## Tuning the transverse speed of sound of ScAg (CsCl type) by adjusting the share of Ag replaced by Cu

The question here is at which share of Ag replaced by Cu the transverse speed of sound of ScAg (CsCl type) reaches 2.648 km/s, within 0.030 km/s. We answer it with PBEsol calculations in VASP. The calculations are restricted to the following settings: 25, 50, 75 and 100 %.

We begin at 50 %, which yields 2.448 km/s. The first value is too low. A run at 100 % is needed to establish the direction, and it gives 2.817 km/s. Drawing a straight line through the two most recent points gives roughly 77 % for the target. The closest setting we can use is 75 %, and it yields 2.634 km/s. The result is close enough to the target of 2.648 km/s, and the search stops after three runs.